Calculations with r2SCAN in VASP 6.6.1 are used to find the strain along [0001] under uniaxial stress that gives LuYAl2O6 (P-3m1) a mean nearest-neighbour distance of 1.930 Å, with a tolerance of 0.001 Å. Runs are available at 0, +1.2, +2.4 and +3.6 % and at no intermediate or further settings.

The first run, at +2.4 %, gives 1.941 Å. It is known that stretching a crystal usually moves its atoms apart. With the current value too high, this points to +1.2 % as the next setting. The run gave 1.934 Å. A straight line through the last two runs reaches the target at about +0.5 %. The nearest available setting is 0 %, which gives 1.927 Å. Since 0 % and +1.2 % are neighbours and their results bracket 1.930 Å without either falling within the tolerance, no setting satisfies the search. The nearest result, 1.927 Å, belongs to 0 %. By linear interpolation the target would be reached at about +0.5 %.